### Determination of the biaxial strain in the (100) plane at which Al4GaSb5 (Cm) attains a target in-plane stress

The question addressed was at which biaxial strain in the (100) plane the in-plane stress of Al4GaSb5 (Cm) attains 1.221 GPa, within 0.200 GPa. It was answered by PBE calculations performed with VASP. Calculations can be performed only at the following settings: -2.4, -1.2, +1.2 and +2.4 %.

At −1.2 %, a value of −1.228 GPa was obtained in the first run.
So far the result is too low. It is known that more stretching needs more tensile stress. Accordingly, +2.4 % is chosen as the next setting, and 2.247 GPa is obtained.
A straight line through the last two runs reaches the target at about +1.3 %. The nearest available setting, +1.2 %, was used next and gave 1.170 GPa.
This lies within the tolerance, and the search is ended.